Question: at which share of Ga replaced by Al does the volume per atom of Nb3Ga3N8 (Pm) reach 13.93 Å³, within 0.03 Å³? We answer it with calculations using SevenNet-l3i5 in SevenNet. The available settings are 0, 33.3, 66.7 and 100 %. There are no runs at any other setting.

Starting point: 100 %, which gives 13.69 Å³.
Too low at an extreme setting means the search can only move one way. The next run uses 33.3 % and returns 14.15 Å³.
A linear estimate from the last two runs gives about 65 %. The closest available setting is 66.7 %, and it gives 13.94 Å³.
That is close enough to 13.93 Å³, within the tolerance, so the search ends after three runs.